The question considered here is which pressure brings the static permittivity of Mg3ZnO4 (Pm-3m) to 9.67, to within 0.10. It is answered by calculations in the unnamed code with LDA. Runs were possible at 0, 5, 10, 15 and 20 GPa only, and the discussion below is confined to these settings.

The first calculation, at 0 GPa, gives 12.42. An extreme setting was chosen for the first run, and the result exceeds the target. Consequently the search is confined to one side of the range. The next run, at 5 GPa, returns 11.36. A straight line through the last two results reaches the target at about 13.0 GPa. The nearest available setting is 15 GPa, which gives 9.94. The previous step brought the value closer to the target without reaching it. Continuing in the same direction, a run at 20 GPa yields 9.43. The search ends without a setting that meets the tolerance. The settings 15 GPa and 20 GPa are adjacent, and their results enclose the target of 9.67, but both lie outside the permitted deviation. The closest result is that of 20 GPa, namely 9.43. Interpolating linearly between the two gives an estimate of about 17.6 GPa.